### Searching crystals that contain germanium for a target elastic constant C13

We are looking for a crystal among 10 crystals that contain germanium whose elastic constant C13 is 26 GPa, give or take 2 GPa. Each candidate is calculated separately with PBE in GPAW. We start from the volume per atom of each candidate, which earlier calculations provide. The table shows the values.

```
candidate   structure  volume per atom (Å³)
Si2Ge        I4_1/amd                  21.5
WMoSi2Ge2        P4mm                  14.5
GeSn2Te2Se       P3m1                  29.7
GePb3           P-4m2                  38.2
MgGeN2           P3m1                  12.3
CaGa2GeTe      P6_3mc                  27.2
Mg2GeO4         P-3m1                  11.5
MoGePbO6         P312                  13.9
Si3GeC4          P3m1                  11.0
Si2Ge3Sn         P3m1                  24.6
```

The choice is guided by what earlier results show for crystals that contain germanium: where the volume per atom is larger, the elastic constant C13 is mostly lower. First we calculate MgGeN2 and get 62 GPa. Too high. We pick CaGa2GeTe, whose volume per atom is larger at 27.2 Å³, and obtain 21 GPa. A straight line through the last two results puts the target at a volume per atom of about 25.4 Å³. Among the remaining candidates, Si2Ge3Sn comes nearest (24.6 Å³), and it gives 27 GPa. This crystal meets the target of 26 GPa within the tolerance, so we stop after three runs.